**Searching crystals of four elements for a chosen bulk modulus**

The task is to find which of 15 crystals of four elements has a bulk modulus of 131.31 GPa, to within 8.00 GPa. Calculations with PET-OMat-S in UPET give the bulk modulus of one candidate at a time.

Earlier calculations supply the volume per atom for all candidates, and the table below lists them.

```
candidate     structure  volume per atom (Å³)
Ta3NbW2C6         P-62m                11.248
AlTlSeS          P4/mmm                23.377
Cr2W2PN3           P3m1                10.259
Al3CoPtRh          Immm                13.346
NbW4Si7Ge3           Cm                14.390
BiSb3Te5Se           Cm                35.066
ZrTi2VSi4          Pmmm                15.190
Nb4Zn3Al6Si3       Pmm2                15.454
GaNiIrBi         Pmn2_1                18.317
Mg2WMoO8             C2                13.424
Ga4In4SbAs7        Amm2                27.457
BaSrZnAs2          P3m1                30.160
TiTa2NbO8          Pmmm                11.851
SrCdSn2P4           I-4                28.873
MgZn2Cd3S6         P3m1                23.609
```

Among crystals of four elements, a larger volume per atom mostly goes with a lower bulk modulus, as earlier results show. The search uses this to pick candidates.

The search starts with AlTlSeS, whose bulk modulus comes out at 49.77 GPa. That is too low, so the next candidate has a smaller volume per atom: Nb4Zn3Al6Si3, at 15.454 Å³. It gives 129.31 GPa. This meets the target of 131.31 GPa, so this crystal is the one sought.